The question addressed here is at which share of Si replaced by Ge the mean nearest-neighbour distance of PtSi (Pnma) reaches 2.5100 Å, within 0.0040 Å, and calculations with VASP at the PBE level are used to answer it. Because runs can be performed only at 0, 25, 50, 75 and 100 %, the discussion that follows is confined to these settings.

A calculation at 25 % provides the starting value of 2.4465 Å. The first value undershoots, and to learn which way to proceed a run at 0 % is added, which gives 2.4381 Å. Since the last step led away from the target, the calculation is placed on the other side at 50 % and returns 2.4502 Å. Moving in the right direction without yet reaching the target, the search proceeds to 75 %, where the result is 2.4871 Å. A linear estimate based on the two latest runs gives roughly 91 %, and the calculation at the closest available setting, 100 %, returns 2.5124 Å. This value is within the tolerance of the target, so no further runs were needed, and the search was complete after five runs.